This section searches for the biaxial strain in the (001) plane that gives Si3Ge3N8 (Pm) a minimum direct gap of 3.07 eV, with a tolerance of 0.02 eV. All runs use PBE, as implemented in GPAW 26.7.0. The available settings are limited to -2.4, -1.2, 0, +1.2 and +2.4 %.

The search begins at 0 %, with a result of 3.18 eV.

The result is too high. With only one point the direction is unknown, so the next run is at −1.2 %, giving 3.26 eV.

A straight line through the last two runs reaches the target at about +1.7 %. The nearest available setting is +1.2 %, which gives 3.07 eV.

This run is within the tolerance, and the search concludes after three runs.